Among 9 crystals of four elements, one with an elastic constant C12 of 47 GPa, within 5 GPa, is to be found. Candidates are calculated one at a time with SevenNet-l3i5 in SevenNet 0.13.0. Earlier calculations give the following values of volume per atom for the candidates.

```
candidate   structure  volume per atom (Å³)
AlGa3In2P6       P3m1                  22.6
Cd2SiSnP4         I-4                  23.9
ZrHfIn2Si2      P-3m1                  20.2
La2LuYO6         P3m1                  15.0
MgZn2SeS2        P3m1                  22.3
CaLi2Mn3O8       R-3m                  12.0
ZrHfNb2O8        P422                  11.3
AlGaSbP           R3m                  25.4
HfZn2GeO6          R3                  10.9
```

Earlier results for crystals of four elements show that those with a larger volume per atom mostly have a lower elastic constant C12. This was used to guide the choice.

CaLi2Mn3O8 is calculated first. Its elastic constant C12 comes out as 81 GPa.

The value lies above the target. A larger volume per atom is therefore sought, and La2LuYO6, at 15.0 Å³, gives 136 GPa.

The rule of thumb fails for La2LuYO6: its result lies further from the target. The volume per atom therefore does not decide alone. More candidates follow. Since the last value exceeds the target, a candidate with a larger volume per atom is chosen. Cd2SiSnP4 (23.9 Å³) gives 47 GPa.

This crystal meets the target. The search was completed in three runs.